## A search of crystals that contain zirconium for a given bulk modulus

The target is a bulk modulus of 260 GPa, within 4 GPa, among 16 crystals that contain zirconium. Calculations with rigid-ion Morse in LAMMPS were done for one candidate at a time.

For each of the candidates, the mean nearest-neighbour distance is known from previous calculations. These values are given below.

| candidate | structure | mean nearest-neighbour distance (Å) |
|---|---|---|
| BaSrZrO4 | Cmcm | 2.23 |
| BaSrZrTiO6 | F-43m | 2.16 |
| Ba4ZrTiSn2O12 | I4/mmm | 2.20 |
| ZrGe3O8 | Cmmm | 1.91 |
| Sr3Zr2SnO9 | P4/mmm | 2.23 |
| Ba3SrZr2Sn2O12 | I4mm | 2.23 |
| ZrTi3O8 | Cmmm | 1.97 |
| ZrMnO3 | R3c | 2.10 |
| Zr2FeCuO6 | R3 | 2.01 |
| BaSrZr2O6 | I-42m | 2.24 |
| Ba4SrZr5O15 | Cmmm | 2.26 |
| ZrGeO4 | P2_12_12 | 1.90 |
| Sr2ZrTiO6 | P4/mmm | 2.15 |
| BaSrZrSnO6 | Pmm2 | 2.22 |
| Sr2ZrSnO6 | Fm-3m | 2.21 |
| BaSrZrGeO6 | F-43m | 2.12 |

For crystals that contain zirconium, earlier results suggest that a larger mean nearest-neighbour distance usually goes with a lower bulk modulus. This trend helped to decide which candidate to try next. For the first candidate, Zr2FeCuO6, the bulk modulus is 150 GPa. As this is too low, a crystal with a smaller mean nearest-neighbour distance was needed, and ZrGeO4, at 1.90 Å, gives 258 GPa. As this falls within the tolerance, this crystal is the one sought, and no further crystals were examined.